Search among crystals that contain tin for a specified shear modulus

Which of 14 crystals that contain tin has a shear modulus of 86.17 GPa, within 3.00 GPa? The shear modulus is calculated with MACE-MPA-0 in MACE, one candidate at a time. The volume per atom of each candidate is known from earlier calculations and is listed in the following table.

| candidate | structure | volume per atom (Å³) |
|---|---|---|
| Mg2SiSn2O8 | C2/m | 11.766 |
| MgIn2SnO6 | P-6m2 | 13.150 |
| Ba2RuSnO6 | Fm-3m | 14.217 |
| SiSn2N4 | spinel | 11.583 |
| AuSn3 | Cu3Au type | 25.015 |
| Zr2Sn3O10 | Cmmm | 12.941 |
| Ni3Sn2IN | R3m | 17.380 |
| ZnSnAsP | R3m | 24.909 |
| SnO2 | P4_2/mnm | 12.534 |
| Ba2TiSnO6 | Fm-3m | 13.767 |
| Ba3Nb2SnO9 | P-3m1 | 16.242 |
| Si6GeSn2C7 | P3m1 | 13.118 |
| CsSnCl3 | cubic perovskite | 35.618 |
| InCoSn2 | P-6m2 | 22.360 |

Among crystals that contain tin, those with a larger volume per atom have mostly been found to have a lower shear modulus. The choice is guided accordingly.

The first crystal calculated is Si6GeSn2C7, with a shear modulus of 59.34 GPa. The value falls short of the target. Next, SiSn2N4 is chosen for its smaller volume per atom (11.583 Å³), and 122.58 GPa is obtained. A straight line through the last two results puts the target at a volume per atom of about 12.467 Å³. Of the candidates left, SnO2 comes nearest, at 12.534 Å³. It gives 84.55 GPa. The target, 86.17 GPa, is met by this crystal, which is therefore the one sought.